The target is a shear modulus of 48.7 GPa, within 1.0 GPa. There are 9 crystals of space group I2_12_12_1 to choose from. Each is calculated in turn with PBEsol in GPAW.

The table below shows the mean nearest-neighbour distance for each candidate. The values come from earlier calculations.

| candidate | mean nearest-neighbour distance (Å) |
|---|---|
| MgGeAsP | 2.4177 |
| CdSnAsP | 2.5571 |
| ZnSnAsP | 2.4280 |
| AlGaSbAs | 2.5159 |
| ZnGeAsP | 2.3736 |
| BeGeAsP | 2.2337 |
| MgSnAsP | 2.5501 |
| Si2GeC | 2.0588 |
| ZnSiAsP | 2.3159 |

Earlier results for crystals of space group I2_12_12_1 show a trend. Those with a larger mean nearest-neighbour distance mostly have a lower shear modulus. We use this to guide the choice.

MgGeAsP is the first candidate. It gives 27.4 GPa. Since the value is too low, we move to a smaller mean nearest-neighbour distance. The candidate is BeGeAsP (2.2337 Å), which gives 58.3 GPa. A linear estimate from the last two results gives a mean nearest-neighbour distance of about 2.2909 Å. The closest remaining candidate is ZnSiAsP, at 2.3159 Å. It gives 49.3 GPa. This crystal is the one we looked for. The search ends here.